For BaZrO3 (cubic perovskite), which strain along [001] under uniaxial stress brings the transverse strain to 0.44 %? We accept a result within 0.04 %. Calculations are done with PBEsol, using the unnamed plane-wave code. The available settings are -2, -1, +1 and +2 %. No other values can be run.

Starting at -1 % gives 0.21 %. The value so far is too low. Since a crystal that is stretched in one direction usually shrinks across it, the next setting is -2 %. It gives 0.42 %. Close enough. The search stops after two runs.